The task here is to find the biaxial strain in the (001) plane at which the band gap of BaZrO3 (cubic perovskite) comes to 2.692 eV, within 0.020 eV. We answer it by calculation with LDA in FLEUR MaX-R8.1. Before these calculations were made, the structures were relaxed with PBE, a different method. We are restricted to the settings 0, +1.5, +3 and +4.5 %, since these are the only ones for which calculations can be run.

A first calculation at 0 % yields 3.053 eV. A value that is too high at the very edge of the range leaves only one side to search. Of the settings on that side, +3 % comes next. It gives 2.813 eV. A straight line through the last two runs reaches the target at about +4.5 %. The nearest setting available is +4.5 %, which gives 2.705 eV. This is close enough to the target, and no further run is needed.